# Finding the isotropic strain that gives ZnS (zinc blende) a chosen energy above the undeformed crystal

For ZnS (zinc blende), the question is which isotropic strain brings the energy above the undeformed crystal to 16 meV/atom within 2 meV/atom. Calculations with r2SCAN in the unnamed code were used to find out. For this part of the report, the only settings that could be modelled were +0.5, +1, +1.5, +2, +2.5 and +3 %.

At +1 %, the first calculation gives 4 meV/atom.

It is known that the energy rises as the crystal is deformed further. As the result up to this point was too low, this pointed towards +2.5 %, which gave 25 meV/atom.

Since the target falls between the values at +1 % and +2.5 %, I tried +2 %, which lies between them, and it gives 16 meV/atom.

This is close enough to 16 meV/atom to meet the tolerance, and so the search ended.